Which of the 13 crystals that contain zinc has a band gap of 1.442 eV? A result within 0.070 eV is accepted, and the band gap is obtained for each candidate separately from PBEsol calculations in VASP 6.6.1.

The following values of the formation energy are available from earlier calculations.

\begin{tabular}{lr}
\hline
candidate & formation energy (eV/atom) \\
\hline
La2MnZnO6 (R-3) & -2.698 \\
ZnSiBiSb (I2\_12\_12\_1) & 0.155 \\
Zn7SnSe4S4 (Cmmm) & -0.450 \\
HfZn4SnO8 (P2/m) & -1.957 \\
ZnGe2O5 (Cmcm) & -1.638 \\
Zn2GaAgS4 (Aem2) & -0.641 \\
Ba2Ca2ZnPd3O8 (P4/mmm) & -1.735 \\
Mg2ZnPd (P4/mmm) & -0.415 \\
MgZn2O3 (Imm2) & -1.890 \\
ZnTl2GeSe4 (I-42m) & -0.412 \\
Zn2Cd2Se3S (Pm) & -0.614 \\
Zn2Hg3Te4Se (Imm2) & -0.249 \\
Mg3ZnSi2Ge2O12 (P1) & -2.422 \\
\hline
\end{tabular}

The selection is guided by earlier results for crystals that contain zinc, in which a higher formation energy mostly accompanies a smaller band gap.

1. The search is begun with ZnSiBiSb, for which 0.000 eV is obtained.
2. The value lies below the target. A candidate with a lower formation energy is therefore needed, and ZnGe2O5, with -1.638 eV/atom, is calculated, giving 1.400 eV.

The crystal sought has thus been found, after two runs.